To determine the biaxial strain in the (001) plane that gives LaAlSi (I4_1md) a volume per atom of 22.556 Å³ (within 0.070 Å³), I performed calculations with LDA in GPAW. The available data are limited to the settings -2.4, -1.2, 0, +1.2 and +2.4 %.

The run at -1.2 %, with which I began, gives 21.419 Å³.
It is known that stretching a crystal usually gives it more volume. With the current value too low, this points me towards 0 %, where the result is 21.790 Å³.
The straight line through the previous two results meets the target near +2.5 %. I chose +2.4 % as the closest setting and obtained 22.530 Å³.
With this result inside the tolerance, no further runs are needed. The search took three runs.